Calculations with PBE in GPAW 26.7.0 were used to determine the thickness of a film with (001) faces at which AlN (rock salt) attains a band gap of 3.25 eV, within 0.02 eV. Only the settings 4, 6.1, 8.1 and 10.1 Å are accessible in the present set of runs.

The first run, at 10.1 Å, gives 3.29 eV. 8.1 Å was tried next, because the first run, made at the end of the range of settings, gave a value that was too high and left candidates on one side only. It gave 3.25 eV. No further settings were tried, as this value falls within the tolerance. The search thus required two runs.